### The maximum zone-centre phonon frequency without LO shift of crystals that contain phosphorus and a search for a chosen value

Which of 12 crystals that contain phosphorus has a maximum zone-centre phonon frequency without LO shift of 441.79 cm⁻¹, within 20.00 cm⁻¹? To find out, we calculate the maximum zone-centre phonon frequency without LO shift with PBEsol+D3 in GPAW, one candidate at a time.

For each candidate, the mean nearest-neighbour distance is known from previous calculations. These values are collected here.

```
candidate        mean nearest-neighbour distance (Å)
Ga2AsP (P3m1)                                 2.3887
Al3AsP2 (P3m1)                                2.3732
GaBP2 (R3m)                                   2.0677
GaIn2P3 (I-4m2)                               2.4526
AlP (rock salt)                               2.5073
GaP (rock salt)                               2.5425
GaB2PN2 (I-4m2)                               1.7706
InP (rock salt)                               2.7076
GaInAsP (P3m1)                                2.4641
Li3P (P6_3/mmc)                               2.4333
GaBP2 (P3m1)                                  2.0743
GaAlP2 (P-4m2)                                2.3588
```

For crystals that contain phosphorus, earlier results show that the mean nearest-neighbour distance and the maximum zone-centre phonon frequency without LO shift mostly move in opposite directions, so that a larger mean nearest-neighbour distance goes with a lower maximum zone-centre phonon frequency without LO shift. We used this trend to pick the next candidate.

The calculation for GaBP2 (P3m1), the first candidate, gives 713.14 cm⁻¹. Since we are above the target, we look for a larger mean nearest-neighbour distance. For GaAlP2 it is 2.3588 Å, and the result is 442.05 cm⁻¹. This crystal fulfils the target of 441.79 cm⁻¹. It is the one we were looking for, found after two runs.